### Finding the pressure at which Hf2TaVSi4 (Pmmm) reaches a target lattice parameter c

For Hf2TaVSi4 (Pmmm), the pressure is varied until the lattice parameter c comes to 7.439 Å, within 0.004 Å. The calculations use PET-MAD-S 1.6 in UPET 0.3.1. Only the settings 0, 3, 6 and 12 GPa are available for runs.

Starting at 3 GPa gives 7.431 Å.

Because pressure usually shortens the lattice parameters, a value that is too low calls for a move toward 0 GPa. That run gives 7.441 Å. This matches the target within tolerance. Two runs in total.